# Finding the pressure that gives V (bcc) a chosen volume per atom

The task is to find the pressure at which V (bcc) has a volume per atom of 12.088 Å³, give or take 0.050 Å³. We use r2SCAN+rVV10 in VASP 6.6.1 and try one setting after another. Only 0, 5, 10 and 20 GPa are available as settings for the runs, and any answer must be chosen from among them.

The first run is made at 0 GPa and gives a value of 13.206 Å³. With a value that is too high, we can use what physics tells us to pick the next setting. In this case pressure lowers the volume per atom, which points toward 10 GPa, and that setting gives 12.610 Å³. If we draw a straight line through the two most recent results, it meets the target near 18.8 GPa. We therefore run at 20 GPa, the closest available setting, and get 12.113 Å³. This is close enough to 12.088 Å³ to count as a match, so no further runs are needed. In total we made three runs.

The following table sums up each run discussed so far, starting with the earliest.

```json
[
  {"pressure (GPa)": 0, "volume per atom (Å³)": 13.206},
  {"pressure (GPa)": 10, "volume per atom (Å³)": 12.610},
  {"pressure (GPa)": 20, "volume per atom (Å³)": 12.113}
]
```